## Selection from crystals of space group P3m1 by maximum zone-centre phonon frequency without LO shift

The aim is to identify, among 11 crystals of space group P3m1, one with a maximum zone-centre phonon frequency without LO shift of 435.10 cm⁻¹ (within 8.00 cm⁻¹), calculating candidates one after another with PET-OMat-S+D3(BJ) in UPET 0.3.1.

From earlier calculations, the volume per atom is already known for every candidate. These values are collected below.

```
candidate   volume per atom (Å³)
WMoSe2S2                    18.6
Ga3InTe4                    31.1
Bi6TeSe5                    30.0
V2Sn2SeS7                   20.1
TiSnS4                      20.7
Zn3Te2Se                    26.3
Ga2Tl2Se3S                  26.7
Mg3Te2Se                    30.5
AlGa2In3N6                  13.4
Al2GaSbP2                   22.9
CdHgSeS                     27.3
```

In earlier results for crystals of space group P3m1, a larger volume per atom usually came with a lower maximum zone-centre phonon frequency without LO shift. Candidates were selected with this in mind. Calculation starts with Ga3InTe4, which gives 272.85 cm⁻¹. Below target. Next is Ga2Tl2Se3S, chosen for its smaller volume per atom (26.7 Å³), with the result 264.01 cm⁻¹. The result for Ga2Tl2Se3S moved away from the target, contrary to the rule of thumb, so the volume per atom is evidently not all that counts. Since the value falls short, a candidate with a smaller volume per atom comes next. That is TiSnS4 (20.7 Å³), which gives 374.88 cm⁻¹. A straight line through the last two results puts the target at a volume per atom of about 17.4 Å³. Of the remaining candidates, WMoSe2S2 comes nearest (18.6 Å³) and gives 441.48 cm⁻¹. Because this result lies within the tolerance, this crystal is the one sought, identified after four runs.